To find the biaxial strain in the (010) plane at which Ba2HfTiO6 (Pmm2) has a density of 7.0 g/cm³ (within 0.1 g/cm³), I ran a series of PBEsol calculations with VASP. The choice is restricted to -3, -1.5, 0, +1.5 and +3 %, since those are the only settings at which runs can be made.

At +1.5 %, the first result is 7.2 g/cm³. The value so far is too high, and since stretching a crystal usually lowers its density, the next setting to try is +3 %, which gives 7.0 g/cm³. That is within the tolerance of the target, so the search stops here.